To find the thickness of a hydrogen-capped film with (001) faces at which SiGe2 (C2/c) has an ionisation energy of 4.69 eV (within 0.01 eV), I did a series of r2SCAN runs with VASP. The calculations can only be run at 6.5, 9.7, 12.9 and 16.2 Å.

At 6.5 Å, the starting point, the result was 4.83 eV. The first run used a setting at one end of the range, and its result was too high. That leaves only the settings on one side, so I tried 12.9 Å next, which gave 4.62 eV. As the target is bracketed by the runs at 6.5 Å and 12.9 Å, I chose a point in between, 9.7 Å, which gave 4.69 eV. That falls within the tolerance, so no further runs were needed.